Question for this entry: which of the 12 crystals of space group R3 that contain oxygen reaches a lattice parameter a of 5.10 Å (within 0.02 Å)? Each candidate gets its own vdW-DF-cx calculation in SIESTA 5.4.2.

Known beforehand for all candidates: the mean atomic mass, as follows.

| candidate | mean atomic mass (u) |
|---|---|
| AlGaIn2O6 | 42.23 |
| LaYScAlO6 | 39.57 |
| InCuSn2O6 | 51.18 |
| ScAl2InO6 | 30.97 |
| ScGa2InO6 | 39.52 |
| ScAlGaInO6 | 35.25 |
| LaSc2AlO6 | 35.18 |
| Al2GaInO6 | 33.45 |
| GaIn3O6 | 51.02 |
| KLiNb2O6 | 32.78 |
| MgCdGeSnO6 | 42.40 |
| TiAl3O6 | 22.48 |

From what I have seen before for crystals of space group R3 that contain oxygen, the mean atomic mass and the lattice parameter a tend to rise together. I pick candidates on that basis.

Starting with KLiNb2O6, I get a lattice parameter a of 5.53 Å. To bring the value down I chose TiAl3O6, whose mean atomic mass of 22.48 u is lower. Its result is 4.91 Å. Below target. Next candidate: ScAl2InO6, mean atomic mass 30.97 u, which is higher. It gives 5.10 Å. This is within tolerance, so the search ends here after three runs.